I tried to determine the share of Ag replaced by Pt at which Al2AgAu (P-1) reaches a formation energy of -0.358 eV/atom, allowing a deviation of 0.030 eV/atom. All runs were done with r2SCAN in the unnamed plane-wave code. My calculations are limited to the settings 0, 25, 50, 75 and 100 %.

My first run, at 0 %, gave -0.213 eV/atom. The starting setting was already at the limit of the range, and the value was too high, so only one direction was left to search. The run with 50 % gave -0.484 eV/atom. The straight line through the two most recent points meets the target at about 27 %, so I chose 25 % as the nearest possible setting. This gave -0.342 eV/atom. The result is within the tolerance, which ended the search after three runs.